At which share of Cu replaced by Ag does the density of ScHfCu2 (P4/mmm) reach 9.57 g/cm³, within 0.04 g/cm³? This was determined by PBEsol calculations in VASP 6.6.1. Only the following settings can be computed: 0, 25, 75 and 100 %.

The first run, at 0 %, gives 8.83 g/cm³. With the first run at the outermost setting and its value too low, only settings on the opposite side are left to consider. The next run, at 25 %, gives 9.00 g/cm³.

Since the last change was in the correct direction but insufficient, 75 % is tried next and yields 9.37 g/cm³. The last step went in the right direction but not far enough, so the next run is at 100 %, which gives 9.55 g/cm³. As this lies within the tolerance around the target value, 9.57 g/cm³, the search stops here after four runs.

The runs described above are listed below in the order in which they were carried out.

```
share replaced (%)  density (g/cm³)
0                              8.83
25                             9.00
75                             9.37
100                            9.55
```